Calculations with PBE in VASP 6.6.1 are used to determine the biaxial strain in the (001) plane at which Hf5TaN6 (Amm2) attains a strain normal to the plane of -0.79 %, to within 0.09 %. Only the settings -1.6, -0.8, +0.8 and +1.6 % are open to calculation, which means that the value in question has to be located within this fixed set.

The first run, at +0.8 %, gives -0.42 %. It is known that a crystal that is stretched in a plane usually gets thinner across it. With the current value too high, this fixes the side on which the search must continue, and the run with +1.6 % returned -0.84 %. This lies within the tolerance, and the search ends here.